### Sifting through films with (010) faces for a given surface energy

Which of 11 films with (010) faces has a surface energy of 0.962 J/m², within 0.040 J/m²? Calculations with MACE-MPA-0+D3(BJ) in MACE, one candidate at a time, can find out. Each candidate's mean nearest-neighbour distance has been calculated before, and the values are listed below.

| candidate | crystal structure | film | mean nearest-neighbour distance (Å) |
|---|---|---|---|
| TiGeO4(010) | Cmmm | 9.6 Å | 1.8836 |
| HfSnO4(010) | Cmmm | 10.2 Å | 2.0282 |
| ZrTiPb2O6(010) | Amm2 | 8.0 Å | 2.0380 |
| Sc2TiSiO7(010) | Cm | 13.0 Å | 1.7849 |
| GaIn2AsP2(010) | Imm2 | 18.4 Å | 2.4481 |
| Bi4PClO4(010) | C2/m | 3.8 Å | 2.2651 |
| TaNO(010) | P2_1/c | 5.1 Å | 1.9097 |
| ZnCdTe2(010) | Cm | 4.4 Å | 2.6496 |
| Al2GaIn2As5(010) | Cm | 8.3 Å | 2.4837 |
| SiGeO4(010) | Cmmm | 9.2 Å | 1.8117 |
| Ga3SbP2(010) | Imm2 | 18.2 Å | 2.3944 |

For films with (010) faces, earlier calculations suggest that the surface energy is mostly lower when the mean nearest-neighbour distance is larger. The choice of candidates follows that trend.

The search starts with Sc2TiSiO7(010), which gives 1.579 J/m². Too high, then. Next is HfSnO4(010), whose mean nearest-neighbour distance of 2.0282 Å is larger, and it yields 1.435 J/m². Since the value is above the target, Bi4PClO4(010) follows, its mean nearest-neighbour distance of 2.2651 Å being larger. It returns 0.599 J/m². Since the value is below the target, ZrTiPb2O6(010) follows, its mean nearest-neighbour distance of 2.0380 Å being smaller. It returns 0.945 J/m². This crystal fits, and the search ends here.